The question here is at which biaxial strain in the (0001) plane the band gap of Al4GaAs5 (R3m) reaches 0.48 eV, within 0.03 eV. We'll answer it with PBE calculations in VASP 6.6.1. We can only run it at 0, +1.2, +2.4 and +3.6 %, so those are the settings to pick from.

We start at 0 % and get 1.12 eV. Too high on the first try, and that was at the end of the range, so there is nothing further in that direction. We go to +1.2 %, which comes out at 0.91 eV.

A straight line through the last two runs hits the target at about +3.7 %. The nearest setting we can use is +3.6 %, which gives 0.48 eV. This is close enough to 0.48 eV, within the tolerance, so the search is done after three runs.